Calculations in ABINIT with LDA give the band gap of one candidate at a time. The search covers 11 crystals of three elements. The target is 0.434 eV, within 0.100 eV. The geometry was not relaxed here. That step used r2SCAN+rVV10 beforehand. We already have the mean atomic mass for all candidates:

| candidate | structure | mean atomic mass (u) |
|---|---|---|
| GaBN2 | P3m1 | 27 |
| SiGe2C | P-6m2 | 46 |
| GaBN2 | Pmma | 27 |
| SiSn2C | P-6m2 | 69 |
| GaBSb2 | P-6m2 | 81 |
| AlB2N3 | Cm | 15 |
| SiPb2C | P-6m2 | 114 |
| Ge2OF2 | C2/m | 40 |
| Sn4Se3S | Pmm2 | 93 |
| GaBP2 | P-6m2 | 36 |
| NiH2O2 | P3m1 | 19 |

Among crystals of three elements, a higher mean atomic mass mostly goes with a smaller band gap. Earlier results show this. We use it to pick the next candidate.

The search begins with AlB2N3. It gives 2.659 eV.

Above target, so the search turns to a higher mean atomic mass. GaBSb2 has 81 u and gives 0.000 eV.

Next comes a linear estimate: a mean atomic mass of about 70 u. That points to SiSn2C, whose mean atomic mass is 69 u. It gives 0.000 eV.

The value is below the target. Next is SiGe2C, with a lower mean atomic mass of 46 u. It gives 0.000 eV.

This falls short. A lower mean atomic mass should help, so GaBP2 is tried. Its mean atomic mass is 36 u, its result 0.498 eV.

That is close enough to 0.434 eV. The search ends after five runs.